The strain normal to the plane of PbTiO3 (P4mm) should come to 0.5 %, within 0.1 %. I searched for the biaxial strain in the (110) plane that does this, using LDA in CP2K. The calculations can only be done at -1.6, -0.8, +0.8 and +1.6 %, so those are the values to pick from.

I started at +0.8 %. That gave -0.4 %. The value is too low. From physics, a crystal that is stretched in a plane usually gets thinner across it. So the next run uses -1.6 %. The result is 1.0 %. A linear estimate from the last two runs puts the target near -0.74 %. I used -0.8 %, the closest setting available. The result was 0.5 %. This lies within the tolerance of the target. The search took three runs.